## Target lattice parameter b of LiBO2 (P2_1/c): search over pressure

Sought: the pressure that gives LiBO2 (P2_1/c) a lattice parameter b of 4.3753 Å, within 0.0030 Å. All runs were made with PW91 in SIESTA 5.4.2. No settings other than 0, 2, 4 and 6 GPa were considered in the calculations.

The value obtained in the first run, at 6 GPa, is 4.3315 Å. The next run used 2 GPa, which gave 4.3762 Å. This setting was chosen on the side indicated by physics, since pressure usually shortens the lattice parameters and the preceding value was too low. The target 4.3753 Å is thereby reached within the tolerance, and no further runs were made. By interpolation between the runs, a value of exactly 4.3753 Å corresponds to about 2.08 GPa.